We determine the biaxial strain in the (001) plane at which NaBr (rock salt) attains a band gap of 4.158 eV to within 0.008 eV, using PBEsol in FLEUR MaX-R8.1. The accessible settings are restricted to -3.6, -2.4, -1.2 and 0 %.

A first calculation at 0 % returns 4.057 eV. The first run used a setting at one end of the available range and gave a value below the target, so only settings on one side remain. The next run, at -1.2 %, gives 4.103 eV. Linear estimation from the two latest runs gives about -2.6 %. The nearest available setting is -2.4 %, which returns 4.153 eV. The search is complete after three runs, since this value matches the target within the tolerance.